Tuning the minimum optical phonon frequency of ZnS (zinc blende) by biaxial strain in the (001) plane

At which biaxial strain in the (001) plane does the minimum optical phonon frequency of ZnS (zinc blende) reach 269.26 cm⁻¹, within 2.00 cm⁻¹? Calculations with PBEsol in Quantum ESPRESSO 7.5 answer this. Calculations can be done for -3, -1.5, +1.5 and +3 % and for no other setting.

First run: at -3 %, the value is 287.99 cm⁻¹.

The first run sat at the edge of the available settings. Its value came out too high. All remaining candidates lie on one side, and -1.5 % is next. It yields 284.77 cm⁻¹.

The value moved toward the target but did not reach it. A run further on, at +1.5 %, gives 272.42 cm⁻¹.

The last step went the right way but not far enough. The next run goes further, to +3 %. It gives 264.27 cm⁻¹.

The target of 269.26 cm⁻¹ lies between the results for +1.5 % and +3 %. Neither result is within the tolerance. The closer one is +1.5 %, with 272.42 cm⁻¹. A straight line between the two results reaches the target at about +2.1 %.

Here are the runs described above, listed in the order made.

\begin{tabular}{lr}
\hline
strain (\%) & min. optical phonon at Γ (cm⁻¹) \\
\hline
-3 & 287.99 \\
-1.5 & 284.77 \\
1.5 & 272.42 \\
3 & 264.27 \\
\hline
\end{tabular}